# A target formation energy among crystals of space group Immm

We have 8 crystals of space group Immm and want one with a formation energy of -1.85 eV/atom, give or take 0.02 eV/atom. The formation energy is obtained from PBE calculations in CP2K, for one candidate after another.

We already have the mean nearest-neighbour distance for each candidate from previous calculations:

```
candidate	mean nearest-neighbour distance (Å)
Ta2CrC3	2.167
HfMo2N3	2.157
Ge7Se5S2	2.777
CoRu2Si6	2.321
HfTa2C3	2.241
YSbSe3	2.832
Pt2Mo	2.753
Hf2Ti3N5	2.152
```

In earlier results for crystals of space group Immm, candidates with a larger mean nearest-neighbour distance have mostly had a higher formation energy, which points the search in a useful direction.

The search begins with Pt2Mo, which gives -0.38 eV/atom. The value exceeds the target, so we turn to a crystal with a smaller mean nearest-neighbour distance. For Hf2Ti3N5, at 2.152 Å, the result is -1.84 eV/atom. So this crystal is the answer, matching -1.85 eV/atom closely enough.